The volume per atom of AlH3 (R-3c) depends on the biaxial strain in the (0001) plane. Runs with PBEsol in Quantum ESPRESSO are used to find where it comes to 8.082 Å³, within 0.020 Å³. Runs can only be done at -0.75, 0, +0.75 and +1.5 %. Nothing in between is available.

At +1.5 %, the first calculation yields 8.221 Å³. We know that stretching a crystal usually gives it more volume. With the value so far too high, the next setting to try is 0 %. It gives 8.016 Å³. From a linear estimate through the last two points, the target lies near +0.48 %. The closest available setting, +0.75 %, yields 8.118 Å³. Settings 0 % and +0.75 % are neighbours, and their results enclose 8.082 Å³. Both miss the tolerance. The best available choice is +0.75 %, giving 8.118 Å³, while a straight line between the two results crosses the target at about +0.49 %.